Exercise: which of 10 crystals that contain tellurium has a bulk modulus of 17 GPa, within 4 GPa? The bulk modulus is calculated with PBEsol in VASP 6.6.1, one candidate at a time. From earlier calculations, the candidates have the following values of volume per atom.

| candidate | volume per atom (Å³) |
|---|---|
| KInTe2 (I4/mcm) | 33.33 |
| HgPb3Te4 (Pm-3m) | 31.92 |
| ZnBeTeS (R3m) | 20.90 |
| BiSb3Te4Se2 (Cm) | 30.53 |
| ScTe (rock salt) | 24.50 |
| Sc2Ni2SnTe (R3m) | 18.48 |
| RbK3Na4Te4 (P-43m) | 39.14 |
| Ba2FeTeO6 (Fm-3m) | 13.63 |
| NbAg3Te3Se (R3m) | 30.25 |
| Mg6Te5Se (Cm) | 32.09 |

Use the trend found earlier for crystals that contain tellurium: a larger volume per atom mostly means a lower bulk modulus.

The first candidate is ScTe, with a bulk modulus of 71 GPa. This is too high, so a crystal with a larger volume per atom comes next: Mg6Te5Se, with a volume per atom of 32.09 Å³. It gives 38 GPa. By a straight line through the last two points, the target needs a volume per atom near 36.92 Å³. RbK3Na4Te4, with 39.14 Å³, is closest among the rest and yields 17 GPa. This is the crystal sought, found after three runs.